For KAlMo2O8 (P-3m1), we search for the pressure that brings the lattice parameter a to 5.562 Å. A result within 0.005 Å counts as a match. The method is PBEsol, and the program is VASP 6.6.1. The runs are limited to 0, 1.5, 3, 4.5 and 6 GPa.

At 1.5 GPa, the first run gives 5.530 Å.

It is known that pressure usually shortens the lattice parameters. The current value is too low, so the next setting was 0 GPa. This run gave 5.559 Å. This is within the tolerance, and the search is finished.